Our goal is a volume per atom of 10.8 Å³, within 0.6 Å³, among 9 crystals of space group Pmm2. We compute the volume per atom of one candidate after another with PBE+D3(BJ) in VASP. For each candidate, the table gives the known mean atomic mass.

```
candidate  mean atomic mass (u)
B8AsPN6                   17.28
LaBiBr2N2                 89.29
ReMo3S8                   60.88
Cu3SbP                    68.67
NbW2MoSe8                 99.03
V2BrClO2                  41.54
TaWMo2Se8                 99.04
KTlSeO                    84.61
Al3B4AsN8                 19.45
```

Among crystals of space group Pmm2, a higher mean atomic mass mostly goes with a larger volume per atom, according to earlier results. This guides our next pick.

1. For TaWMo2Se8, our first candidate, the volume per atom is 20.1 Å³.
2. Too high. A lower mean atomic mass should help, so we try V2BrClO2 (41.54 u) and get 16.9 Å³.
3. That is too high, so we turn to a crystal with a lower mean atomic mass: B8AsPN6, with 17.28 u. It gives 10.6 Å³.

This crystal meets the requirement, and we end the search.